The question is which of 10 films with (110) faces has an ionisation energy of 5.27 eV, within 0.10 eV. I calculated the ionisation energy one candidate at a time with PBE in SIESTA 5.4.2. I took the crystal structures from an earlier relaxation with r2SCAN and did not relax them again.

From earlier calculations I already had the band gap of each candidate:

```
candidate	crystal structure	film	band gap (eV)
GaSb(110)	zinc blende	8.8 Å	0.6
Cs2PtBr6(110)	Fm-3m	7.8 Å	1.5
Sc4InN5(110)	I4/mmm	9.1 Å	0.9
AlAs(110)	zinc blende	18.1 Å	1.0
MgO(110)	zinc blende	11.4 Å	2.9
Al2AsP(110)	Pmn2_1	3.4 Å	2.7
YN(110)	rock salt	10.3 Å	0.5
GeO2(110)	rutile	6.3 Å	1.9
Ba2YNbO6(110)	Fm-3m	9.0 Å	2.4
ZrCoSb(110)	half-Heusler	4.3 Å	0.2
```

Among films with (110) faces, a larger band gap has mostly gone with a higher ionisation energy in earlier results. I relied on that when picking candidates.

1. The first run, on GaSb(110), gives 4.42 eV.
2. To bring the value up, AlAs(110) is chosen for its larger band gap (1.0 eV). Result: 5.21 eV.

So AlAs(110), at 5.21 eV, meets the target of 5.27 eV after two runs.